There are 13 crystals that contain tin to choose from. We want one with a formation energy of −0.956 eV/atom, give or take 0.100 eV/atom. Each candidate is calculated in turn with r2SCAN+D3(BJ)-ATM in the unnamed code.

Earlier calculations supply one number per candidate: its volume per atom. The table gives these numbers.

```
candidate        structure  volume per atom (Å³)
In2Sn         antifluorite                 30.28
Si4GeSnO12              C2                 13.17
Si2GeSnO8               Pm                  9.14
Cs2SnF6              Fm-3m                 20.97
Si3SnO8               Immm                  8.81
BaSnS2              P2_1/c                 29.01
Mg3CdSiSnO8            R3m                 10.98
Sn3N4                I-43d                 14.71
Cs4GeSnICl11            Cm                 31.83
TiNb2SnS8             P3m1                 20.44
CdSnAsP                R3m                 26.80
SnSiO4               F-43m                 22.15
Ba3Sn2Te7           I4/mmm                 37.46
```

Among crystals that contain tin, a larger volume per atom mostly goes with a higher formation energy, according to earlier results. The search uses this to pick the next candidate.

The search begins with Mg3CdSiSnO8. The calculation gives −2.457 eV/atom. That falls short. Next is SnSiO4, whose volume per atom is larger at 22.15 Å³. The calculation yields −2.139 eV/atom. That is too low. So the next crystal should have a larger volume per atom. We pick Cs4GeSnICl11, with 31.83 Å³. It gives −1.736 eV/atom. To bring the value up, we need a larger volume per atom. Ba3Sn2Te7 has 37.46 Å³ and gives −1.013 eV/atom. This crystal is the one that was sought, and the search stops.